### Locating a target Young's modulus among crystals that contain aluminium

The search is for a crystal among 13 crystals that contain aluminium whose Young's modulus is 41.71 GPa, within 10.00 GPa. Candidates are calculated one at a time with PET-MAD-S 1.6 in UPET. The table below lists the mean nearest-neighbour distance of each candidate, taken from calculations made earlier.

```
candidate           mean nearest-neighbour distance (Å)
AlAgTe2 (R-3m)                                     2.89
AlInSbN (P3m1)                                     2.15
Al3In (I4/mmm)                                     2.95
SrAl2GaSi (P-3m1)                                  2.69
Zr2HfAl2N5 (R-3m)                                  2.14
AlGa2In3P6 (P3m1)                                  2.43
AlB3As2P2 (R3m)                                    2.08
Al2GaB3N6 (P31m)                                   1.65
AlBAs2 (P-4m2)                                     2.23
Al5SbAs3P (R3m)                                    2.46
Al5InN6 (P4/mmm)                                   1.99
Al3GaSb2As2 (P3m1)                                 2.52
YAlN2 (P4/mmm)                                     2.29
```

Previous results for crystals that contain aluminium show mean nearest-neighbour distance and Young's modulus mostly moving in opposite directions, those with a larger mean nearest-neighbour distance having a lower Young's modulus. This guides the selection.

1. First, AlAgTe2 is calculated. Its Young's modulus comes out as 63.63 GPa.
2. The result is too high. The next candidate therefore has a larger mean nearest-neighbour distance: Al3In, at 2.95 Å, which gives 38.07 GPa.

With this result the search is complete after two runs, and this crystal is the one sought.